### Selecting among crystals of four elements by effective hole mass

Calculations with Quantum ESPRESSO at the revPBE+D3(BJ) level are applied to 9 crystals of four elements, one at a time, to find a crystal whose effective hole mass is 0.294 mₑ within 0.010 mₑ. The geometries entering these calculations stem from an earlier relaxation with PBEsol.

For each of the candidates, the band gap has already been calculated in earlier work, and these values are collected in the table below.

| candidate | band gap (eV) |
|---|---|
| AlGa2In3N6 (P31m) | 0.659 |
| Al3InSb3As (R3m) | 0.602 |
| MgZn2Cd3O6 (C2) | 0.467 |
| Mg3Zn2HgO6 (C2) | 1.099 |
| MgZnCd4O6 (C2) | 0.337 |
| Zn3Cd2SeS4 (R3m) | 0.970 |
| AlBAsN (R3m) | 0.318 |
| Al4SbAs2P (P3m1) | 0.534 |
| AlGaInAs3 (P3m1) | 0.296 |

The choice of candidates was guided by earlier results for crystals of four elements, in which a larger band gap is mostly accompanied by a larger effective hole mass.

Al3InSb3As is taken as the first candidate and yields 0.160 mₑ.

As the result falls short of the target, the search turns to a crystal with a larger band gap, namely Zn3Cd2SeS4 (0.970 eV), and obtains 0.403 mₑ.

The value lies above the target, which points to a candidate whose band gap is smaller. For AlGa2In3N6, with 0.659 eV, the result is 0.290 mₑ.

This crystal is therefore the one that was sought, and the search ended there.